We have 10 crystals that contain lanthanum. We want one whose formation energy is −0.95 eV/atom, give or take 0.10 eV/atom. The formation energy comes from MACE-MPA-0 calculations in MACE, one crystal after another.

Here is the volume per atom for each candidate, taken from earlier calculations.

```
candidate	volume per atom (Å³)
La2AlGaNi8 (P-6m2)	15.0
La2Al8Ni (P4/mmm)	20.0
La8SnPb5 (I-4)	34.4
LaN (rock salt)	18.6
NaLaTa2O6 (Fm-3m)	13.0
La2MgO4 (I4/mmm)	13.8
La2AlPt4Si2Ge (P2_1/m)	19.2
La2CdGeO6 (P4/mmm)	13.4
La4AlGa3O12 (R-3)	11.9
La2YTi3O9 (P4/mmm)	12.2
```

We use a trend from earlier results. In crystals that contain lanthanum, the formation energy is mostly higher when the volume per atom is larger. For NaLaTa2O6, the first candidate, the formation energy is −2.88 eV/atom. Below the target. Next candidate: La2Al8Ni, with a larger volume per atom of 20.0 Å³. Result: −0.36 eV/atom. From a straight line through the two most recent points, a volume per atom of about 18.4 Å³ is expected to meet the target. Among those left, LaN (18.6 Å³) is nearest, and its result is −1.38 eV/atom. A straight line through the last two results puts the target at a volume per atom of about 19.2 Å³. Of the remaining candidates, La2AlPt4Si2Ge comes nearest (19.2 Å³). It gives −1.08 eV/atom. The search ends here without a match. The results so far and the search rule place the wanted volume per atom between 19.2 Å³ and 20.0 Å³. No untried candidate falls in that range. The closest result is that of La2AlPt4Si2Ge, at −1.08 eV/atom.